**Target band gap within crystals of space group C2**

This entry searches 15 crystals of space group C2 for a band gap of 2.048 eV. A deviation of 0.300 eV is accepted. Each candidate is calculated in turn with HSE06 in the unnamed plane-wave code. Before these calculations, all structures were relaxed with PBEsol.

For each candidate, the mean atomic mass is known in advance:

| candidate | mean atomic mass (u) |
|---|---|
| Na4TiSnO6 | 29.5 |
| Si2SnO6 | 30.1 |
| Au5Sn | 183.9 |
| Ag5Sn | 109.7 |
| LaYSi2O7 | 36.0 |
| YScSi2O7 | 27.5 |
| Si6Ge7Sn | 56.8 |
| Ge2SnO6 | 40.0 |
| Y2TaNbO8 | 48.3 |
| NaCuH2O2 | 20.1 |
| Na8TiSn3O12 | 32.5 |
| Cu5Sn | 72.7 |
| Cs2Ag2SiGeO6 | 56.5 |
| Al2Ga4As3P3 | 54.2 |
| HfSi2O6 | 36.7 |

Among crystals of space group C2, a higher mean atomic mass mostly goes with a smaller band gap. This rule comes from earlier results. It is used to pick the next candidate.

The search starts with Cu5Sn. The result is 0.000 eV.

The result falls short. Next comes LaYSi2O7, with a lower mean atomic mass of 36.0 u. The calculation gives 6.519 eV.

The last two results, joined by a straight line, suggest a mean atomic mass of about 61.2 u. Among those left, Si6Ge7Sn (56.8 u) is closest, and it gives 1.076 eV.

If the last two results are joined by a straight line, the target corresponds to a mean atomic mass of roughly 53.1 u. Among those not yet calculated, Al2Ga4As3P3 (54.2 u) is nearest, and the result is 2.054 eV.

This result meets the target of 2.048 eV. The search ends with this crystal.